A target shear modulus sought within crystals of space group C2/m that contain nitrogen

This entry records the search for a crystal, among 9 crystals of space group C2/m that contain nitrogen, with a shear modulus of 95.62 GPa, within 2.00 GPa. The shear modulus is calculated with MACE-MPA-0 in MACE, one candidate at a time.

Earlier calculations provide the formation energy for every candidate, as given in the following table.

| candidate | formation energy (eV/atom) |
|---|---|
| HfNb5N6 | −1.1185 |
| ZrHfTi2N4 | −1.7443 |
| Zr5CN4 | −1.6138 |
| YScN2 | −1.7953 |
| Y4AlN5 | −1.4652 |
| Ti3AlN4 | −1.5678 |
| Zr4Nb2N3 | −1.1380 |
| SiGe3Sn2N8 | −0.0445 |
| Zr3Ti2N5 | −1.7047 |

For crystals of space group C2/m that contain nitrogen, previous results show a tendency for the shear modulus to be lower where the formation energy is higher. This is used to guide the search. The initial calculation, for ZrHfTi2N4, returns 132.75 GPa. Too high, so HfNb5N6 is tried next, with a higher formation energy of −1.1185 eV/atom. Its result is 96.15 GPa. The result is within the tolerance, and the search ends with this crystal.